Runs in Quantum ESPRESSO with PBE are used to find the thickness of a film with (010) faces at which the mean nearest-neighbour distance of Hf4CN (Cmmm) comes to 2.2416 Å, to within 0.0010 Å. The choice is restricted to 3.8, 7.6, 11.4 and 15.2 Å.

Starting at 3.8 Å, the value comes out at 2.2213 Å.

7.6 Å comes next and gives 2.2335 Å. The opening run, made at the end of the range, came out too low, which left only one direction to search.

That moved towards the target without reaching it, so the next run goes further, to 15.2 Å. It gives 2.2410 Å.

The result is within the tolerance. The search is complete after three runs.